### Tuning the volume per atom of Mn2RuSi (F-43m) by share of Si replaced by Ge

The aim is to find the share of Si replaced by Ge that brings the volume per atom of Mn2RuSi (F-43m) to 12.125 Å³, to within 0.040 Å³. Each run is a calculation with SevenNet-l3i5 in SevenNet. Calculations are available only at 0, 25, 50, 75 and 100 %.

At 50 %, the first calculation gives 12.528 Å³.

As the value exceeds the target and the direction is not yet known, the next run is at 0 %. It gives 12.152 Å³. The result is within the tolerance, and with that the search is complete after two runs.